At which biaxial strain in the (001) plane does the volume per atom of Hf3Ta2N5 (C2/m) reach 10.95 Å³, within 0.03 Å³? We answer this with calculations using PBEsol in VASP. For this question, the set of allowed settings is fixed: 0, +1.2, +2.4 and +3.6 %.

The first setting tried is +1.2 %, which gives 11.14 Å³.

At this point the result is too high. It is known that stretching a crystal usually gives it more volume. Applying this, the next setting is 0 %, and the run gives 10.97 Å³. No further runs are needed, because this value is within the tolerance. In total, the search took two runs.